This record addresses the following question: which of 11 crystals of four elements has a band gap of 2.7 eV, within 0.1 eV? The band gap is calculated for one candidate at a time with WC in SIESTA.

The mean atomic mass, known for all candidates, is given in the table below.

| candidate | structure | mean atomic mass (u) |
|---|---|---|
| AlGaAu2S4 | I-4 | 77 |
| ZrHfSi2O8 | I-4m2 | 38 |
| BaSbClO2 | Cmcm | 65 |
| Sr2ZrTiO6 | Fm-3m | 41 |
| Mg3CdSe2S2 | Pm | 51 |
| Zn3CdSeS3 | R3m | 60 |
| SrCdPF | P4/nmm | 63 |
| SrCa2PbO | P4/mmm | 78 |
| LuScV2O8 | I-4m2 | 37 |
| LuScBiSb | R3m | 138 |
| MnFe2Ni8Pt | Pmmm | 69 |

Among crystals of four elements, a higher mean atomic mass has mostly gone with a smaller band gap in earlier results, and the search uses this as a guide. Calculated first, AlGaAu2S4 has a band gap of 0.5 eV. Since the result is below target, LuScV2O8 is chosen for its lower mean atomic mass of 37 u. It gives 2.7 eV. The search is complete: LuScV2O8 reaches 2.7 eV, within the tolerance.